The transverse strain of YHSe (P-6m2) should come to -0.24 % (tolerance 0.05 %). The strain along [11-20] under uniaxial stress is varied, and each setting is calculated with r2SCAN+rVV10 in VASP 6.6.1. We can set up runs at -2.4, -1.2, +1.2 and +2.4 % and at no other setting.

The first setting tried is -1.2 %, which gives 0.24 %. So far the value is too high. Known from physics: a crystal that is stretched in one direction usually shrinks across it. Next run uses +2.4 % and gives -0.45 %. Drawing a straight line through the two latest results points to roughly +1.3 %. At +1.2 %, the nearest setting, the value is -0.23 %. Close enough to -0.24 %. Stopped after three runs.

Below are the runs, in the order they were done.

```
strain (%),transverse strain (%)
-1.2,0.24
2.4,-0.45
1.2,-0.23
```